**VMoS4 (P-6m2): setting the density with the biaxial strain in the (0001) plane**

The question here is at which biaxial strain in the (0001) plane the density of VMoS4 (P-6m2) reaches 4.45 g/cm³, within 0.01 g/cm³. We answer it with PBE+D3(BJ) calculations in VASP. The available settings are limited to 0, +0.5, +1 and +1.5 %.

Starting at 0 %, the result is 4.52 g/cm³. Our current value is too high, and stretching a crystal usually lowers its density. The search therefore moves to +0.5 %, which gives 4.48 g/cm³. From a straight line through the previous two runs, the estimate is about +0.88 %. The next run is at +1 %, as near to it as we can get, giving 4.45 g/cm³. The result is close enough to the target, so we are done after three runs.